## Search for a chosen formation energy among crystals that contain vanadium

Which of 13 crystals that contain vanadium has a formation energy of -1.8158 eV/atom, within 0.0700 eV/atom? The formation energy is calculated for one candidate at a time, with PBE in VASP. The table lists the candidates with their mean nearest-neighbour distance. The values come from earlier calculations.

```
candidate   structure  mean nearest-neighbour distance (Å)
VSn3O8           Immm                                 2.00
VFeO4           I-4m2                                 1.89
TaV2RuCN3        P3m1                                 2.11
VWSi4            C2/m                                 2.58
ZrVSi2           R-3m                                 2.52
NbVSiC         P4/mmm                                 2.31
ZrVSi2           Cmmm                                 2.56
VMoSi4           Cmmm                                 2.58
ScNbVMo            Pm                                 2.71
Ta2Nb2VC5        Imm2                                 2.19
Ti3V3Al2C4      P-3m1                                 2.17
Ti2V2NiSi3         Pm                                 2.43
K2TaVO6         Fm-3m                                 2.10
```

The search was guided by earlier results for crystals that contain vanadium. In these, the formation energy is mostly higher where the mean nearest-neighbour distance is larger.

First, Ti2V2NiSi3 is tried. It gives a formation energy of -0.5175 eV/atom.

This lies above the target. A smaller mean nearest-neighbour distance is needed. VSn3O8 has 2.00 Å and gives -1.7851 eV/atom.

This is the crystal that was looked for. No further crystals were checked.